### Finding the share of Hf replaced by Sc that gives HfB2 (P6/mmm) the elastic constant C13 we want

The question here is simple: which share of Hf replaced by Sc gives HfB2 (P6/mmm) an elastic constant C13 of 81.86 GPa, to within 2.00 GPa? We answer it step by step with PBEsol calculations in VASP. Only the following settings are available for the runs: 0, 25, 75 and 100 %.

A first run at 0 % returns 133.41 GPa. Our first run sat at one end of the range of settings, and the value it gave was too high. The only way forward is towards the other end, so we try 75 % next and obtain 86.20 GPa. We moved in the right direction, but not by enough. The next run is further on, at 100 %, and gives 77.33 GPa. So no available setting is close enough. The target of 81.86 GPa lies between the results of the neighbouring settings 75 % and 100 %, both outside the tolerance. We report 75 % as the closest, with 86.20 GPa, and note that a straight line between the two results reaches the target at about 87 %.